Which of 14 crystals of three elements has a mean nearest-neighbour distance of 1.780 Å, within 0.020 Å? Candidates were calculated one at a time using PET-OMat-S in UPET 0.3.1. The candidates and their known mean atomic mass were as follows.

```json
[
  {"candidate": "TiNi6Si4 (P-6m2)", "mean atomic mass (u)": 46.6},
  {"candidate": "LaGa3Rh (I4mm)", "mean atomic mass (u)": 90.2},
  {"candidate": "HfNb2N3 (P2/m)", "mean atomic mass (u)": 67.7},
  {"candidate": "GaBAs2 (R-3m)", "mean atomic mass (u)": 57.6},
  {"candidate": "HfGa2Co2 (I4/mmm)", "mean atomic mass (u)": 87.2},
  {"candidate": "MnCuSb (I-4m2)", "mean atomic mass (u)": 80.1},
  {"candidate": "Ge3SnPb2 (I-4m2)", "mean atomic mass (u)": 125.2},
  {"candidate": "TaNb3P4 (Cmmm)", "mean atomic mass (u)": 72.9},
  {"candidate": "ZnSiN2 (R3m)", "mean atomic mass (u)": 30.4},
  {"candidate": "Sc7GaN8 (C2/m)", "mean atomic mass (u)": 31.0},
  {"candidate": "Ga2NiTe4 (P-42m)", "mean atomic mass (u)": 101.2},
  {"candidate": "CsCuCl3 (P6_3/mmc)", "mean atomic mass (u)": 60.6},
  {"candidate": "Ta6Si2B (P-62m)", "mean atomic mass (u)": 128.1},
  {"candidate": "V3Pt2Re3 (P-6m2)", "mean atomic mass (u)": 137.7}
]
```

The candidates were ordered using a trend found in earlier results for crystals of three elements: those with a higher mean atomic mass mostly had a larger mean nearest-neighbour distance.

The first candidate was TiNi6Si4, with a mean nearest-neighbour distance of 2.303 Å. Since the value exceeded the target, ZnSiN2 was chosen for its lower mean atomic mass of 30.4 u. The result was 1.792 Å. The search ended with ZnSiN2, whose result of 1.792 Å met the target. It required two runs in all.